We seek the biaxial strain in its plane that brings the ionisation energy of Pt3Te2Se2S2 (single layer) to 5.27 eV, within 0.02 eV, using r2SCAN calculations in VASP. The admissible settings are -1, 0, +1 and +2 %, and no others.

Run 1 (0 %): 5.34 eV. Since the value is too high and one run cannot show the direction, the next run is at +2 %. It gives 5.56 eV.

The last two runs, joined by a straight line, put the target near -0.6 %. Run at -1 %, the closest available: 5.22 eV. Search ended without a match. Adjacent settings -1 % and 0 % bracket 5.27 eV, yet neither is within the tolerance. The nearer result is that of -1 %, 5.22 eV. By linear interpolation, the target would be reached at about -0.6 %.